The biaxial strain in the (001) plane that gives SiO2 (rutile) a chosen strain normal to the plane

Runs with BKS in LAMMPS 22 Jul 2025 determine the biaxial strain in the (001) plane at which SiO2 (rutile) has a strain normal to the plane of -1.23 %, within 0.10 %. Runs are possible at -2.4, -1.2, +1.2 and +2.4 % only.

At +1.2 %, the first calculation gives -0.68 %.

So far the result is too high, and a crystal that is stretched in a plane usually gets thinner across it. The next run therefore uses +2.4 % and yields -1.29 %. The value falls within the tolerance of the target, which ends the search.